# Finding the strain along [010] under uniaxial stress that gives TiTa2WSi4 (Pmm2) its wanted transverse strain

We ask at which strain along [010] under uniaxial stress the transverse strain of TiTa2WSi4 (Pmm2) reaches 0.47 %, within 0.04 %, and answer this with calculations using PET-OMAD-S in UPET. We restrict the runs to -1, -0.5, +0.5 and +1 %, and no intermediate settings are computed.

At +0.5 %, the first calculation yields -0.14 %. The search now has a value that is too low. Because a crystal that is stretched in one direction usually shrinks across it, it turns to -1 %, and this run produces 0.49 %. This meets the target of 0.47 % within the tolerance, so no further runs are needed. Interpolation between the runs puts exactly 0.47 % at about -0.952 %.